Suppose we need the mean nearest-neighbour distance of WSiGe (Cm) to be 2.610 Å, within 0.001 Å. We find the strain along [010] under uniaxial stress that achieves this by calculating with r2SCAN in VASP at one setting after another. Only a fixed set of settings is available for the runs, namely -4.5, -3, -1.5 and 0 %.

A first run at 0 % returns 2.614 Å.

The result so far is too high. Since stretching a crystal usually moves its atoms apart, the next setting should lie on the side that corrects this, so we ran -3 %, which gave 2.610 Å. This meets the target within the tolerance, and the search stops here. All together, two runs were made.